**Matching a wanted Young's modulus within crystals of space group Ama2**

Using PET-OMat-S in UPET, we calculate the Young's modulus of 14 crystals of space group Ama2 one after the other until one of them comes within 5 GPa of 43 GPa. From earlier calculations, the volume per atom of each candidate is already known. The values are listed below.

```
candidate      volume per atom (Å³)
Al2GaBN4                       9.59
Fe2NiSn                       13.67
CdAg2SnTe2Se2                 32.18
CuAgHgGeTe4                   31.58
VMnZn                         13.25
In2CuAgSe4                    27.25
Nb2VSn                        17.85
MnFeNiPd                      13.11
CuAgHgGeSe4                   26.01
NbV2In                        16.74
HfMnZn                        15.15
Ni2CuSn                       13.33
NbV2Al                        15.21
GaInAg2Te4                    33.73
```

In crystals of space group Ama2, as earlier results show, the Young's modulus mostly decreases as the volume per atom becomes larger. This served as our guide in the search.

1. For CuAgHgGeTe4, the first candidate, the calculated Young's modulus is 29 GPa.
2. To bring the value up, we take In2CuAgSe4, which has a smaller volume per atom (27.25 Å³). This gives 42 GPa.

That matches the target of 43 GPa, and the search stops after two runs.